Adjustment of the biaxial strain in the (001) plane to reach a chosen band gap for CsPH2O4 (P2_1)

The aim here is to find the biaxial strain in the (001) plane at which CsPH2O4 (P2_1) has a band gap of 5.550 eV, within 0.008 eV, using PBE+D3(BJ) calculations in GPAW 26.7.0. Before these calculations, all structures had been relaxed with PBEsol. Runs are possible at -2.4, -1.6, -0.8 and 0 % and at no other setting.

The search begins with a run at 0 %. The result is 5.443 eV. With the first run at the limit of the range giving too low a value, the remaining settings all lie on one side of it. Of these, -0.8 % is taken next. The result is 5.496 eV. A straight line through the last two runs reaches the target at about -1.62 %. The nearest available setting is -1.6 %, which gives 5.548 eV. This meets the target of 5.550 eV within the tolerance, which concludes the search.